# Search for a specified minimum direct gap in crystals that contain silicon

Using PBEsol in ABINIT, we calculate the minimum direct gap of 11 crystals that contain silicon one by one until a value of 3.0 eV, within 0.2 eV, is found.

The mean nearest-neighbour distance of each candidate is known from earlier calculations and is listed below.

```
candidate  structure  mean nearest-neighbour distance (Å)
Zr3Si3N8         P-6                                 1.83
Si5Ge3         P-4m2                                 2.38
Si2Ge           P3m1                                 2.37
Si7Ge            R3m                                 2.36
HfSi2SnO8      I-4m2                                 1.71
SiSn3O8           P2                                 1.90
SiO2            Ima2                                 1.61
HfSi2O6           C2                                 1.65
TiSiPb2O6      Fm-3m                                 2.01
Zr3SiO8         R-3m                                 1.89
SiGe2C3         P3m1                                 1.93
```

The choice of candidates follows a trend from earlier results for crystals that contain silicon: a larger mean nearest-neighbour distance mostly comes with a smaller minimum direct gap.

As the first candidate, TiSiPb2O6 has a minimum direct gap of 1.8 eV. Since the result falls short of the target, the next candidate has a smaller mean nearest-neighbour distance. This is Zr3Si3N8 (1.83 Å), which gives 2.1 eV. The value is too low. We therefore turn to HfSi2SnO8, whose mean nearest-neighbour distance is smaller at 1.71 Å, and obtain 2.9 eV. It is the crystal that was looked for, and the search ends here.